The bulk modulus across crystals of space group Cm that contain phosphorus: finding a match to a target

The task is to find, among 10 crystals of space group Cm that contain phosphorus, a crystal whose bulk modulus is 42.83 GPa to within 2.00 GPa. Candidates are computed one by one with SevenNet-0 in SevenNet.

The following table collects the mean nearest-neighbour distance of the candidates, as found in earlier calculations.

```
candidate      mean nearest-neighbour distance (Å)
AlGa5Sb5P                                   2.5860
Al2In2BP5                                   2.2675
Ga4InSb4P                                   2.5948
Be4SiGe3As4P4                               2.2388
AlIn4AsP4                                   2.5073
AlIn3BP5                                    2.2830
In6As5P                                     2.6331
Al6PN5                                      1.9398
AlGa7SbP7                                   2.3880
AsP2N5                                      1.6959
```

We choose with a rule drawn from earlier results for crystals of space group Cm that contain phosphorus: a larger mean nearest-neighbour distance mostly means a lower bulk modulus.

We calculate AlIn4AsP4 first and obtain 58.64 GPa. The result lies above the target. We therefore move to In6As5P, with a larger mean nearest-neighbour distance of 2.6331 Å, and obtain 43.39 GPa. This result is within the tolerance of the target value, so the search stops, having needed two runs.